Biaxial strain in the (001) plane needed for the target maximum zone-centre phonon frequency without LO shift of BaPtSi3 (I4mm)

This report tracks a search for the biaxial strain in the (001) plane that brings the maximum zone-centre phonon frequency without LO shift of BaPtSi3 (I4mm) to 352.9 cm⁻¹ within 0.5 cm⁻¹, using PBEsol in the unnamed code. The available settings are limited to -4.5, -3, -1.5 and 0 %.

Run 1 at 0 % gives 351.7 cm⁻¹. Result of the first run: too low, at the end of the range of settings. The search therefore continues on the one remaining side, with −1.5 %, which gives 352.9 cm⁻¹. That lies within tolerance of the target of 352.9 cm⁻¹. The search ends after two runs.